Y2ScInN4 (Cm): finding the right biaxial strain in the (001) plane for a target in-plane stress

Task: tune the biaxial strain in the (001) plane until Y2ScInN4 (Cm) has an in-plane stress of -7.48 GPa, within 0.70 GPa. All runs are PBEsol in the unnamed plane-wave code. The available settings are limited to -2, -1, +1 and +2 %, and the answer must be sought among these.

First run at +2 %: 5.45 GPa.

The value so far is too high. Since more stretching needs more tensile stress, the next run uses -1 %, which gives -3.68 GPa.

The linear estimate says about -2.2 %. We ran the nearest available setting, -2 %, and got -7.69 GPa.

This falls within the tolerance of the target, and the search ends after three runs.